Among 8 crystals that contain platinum, we look for one with a Fermi velocity of 5.5 ×10⁵ m/s ± 0.1 ×10⁵ m/s. Candidates are calculated one by one with rSCAN in GPAW. All calculations use structures relaxed earlier with PBE+D3(BJ). Known beforehand is the mean atomic mass of every candidate:

```
candidate          mean atomic mass (u)
PtSn2 (I4/mmm)                      144
PtSe2 (CdI2 type)                   118
PtPb2 (I4/mmm)                      203
PtBi2 (I4/mmm)                      204
PtAs2 (I4/mmm)                      115
PtTeSe (P3m1)                       134
PtSb2 (I4/mmm)                      146
PtTe2 (CdI2 type)                   150
```

In earlier results for crystals that contain platinum, mean atomic masses and Fermi velocities mostly rise together. A higher mean atomic mass thus suggests a higher Fermi velocity.

The search starts with PtSe2, which gives 4.5 ×10⁵ m/s. The value falls short of the target, so the choice moves to a higher mean atomic mass. PtSn2 (144 u) gives 9.0 ×10⁵ m/s. The value exceeds the target, so the choice moves to a lower mean atomic mass. PtTeSe (134 u) gives 5.5 ×10⁵ m/s. That is the crystal we were looking for, found after three runs.